Matching a target band gap within crystals that contain scandium

To find a band gap of 2.68 eV within 0.20 eV among 13 crystals that contain scandium, candidates are calculated one at a time with GLLB-SC in GPAW. The structures had been relaxed with PBE before these calculations.

Known values of mean atomic mass for the candidates are given below.

```
candidate          mean atomic mass (u)
Sc3GaO6 (R3)                         30
Sc2AlGaO6 (Cm)                       28
KScHf2O6 (Amm2)                      54
ScNbN2O (Cmmm)                       36
ScSnSe2I (I-4m2)                     90
ScAl2Ga3N6 (P31m)                    33
Sc2AlInN4 (P-4m2)                    36
ScAlN2 (R-3m)                        25
ScGa2BAs4 (Pm)                       62
Sc2Si2O7 (C2/m)                      23
CuScO2 (P6_3/mmc)                    35
ScGaN2 (P3m1)                        36
ScAl2Ga3N6 (P3m1)                    33
```

Among crystals that contain scandium, a higher mean atomic mass has mostly gone with a smaller band gap in earlier results. The choice is guided by this.

ScGa2BAs4 comes first and gives 0.55 eV.

A lower mean atomic mass should raise the result, so ScNbN2O (36 u) is calculated next, giving 2.62 eV.

It is thus the crystal sought, identified after two runs.